The biaxial strain in the (001) plane giving LaAlO3 (cubic perovskite) an in-plane stress of −4.71 GPa (within 0.80 GPa) is sought. Each run uses PBEsol in ABINIT 10.8.3. Runs are available only at -2, -1, +1 and +2 %.

First run at −2 % gives −8.95 GPa. Because more stretching needs more tensile stress, a value that is too low calls for a step toward −1 %. Run at −1 %: −4.24 GPa. The result is close enough to −4.71 GPa. Search ends. For reference: −4.71 GPa exactly at about −1.10 % (interpolated).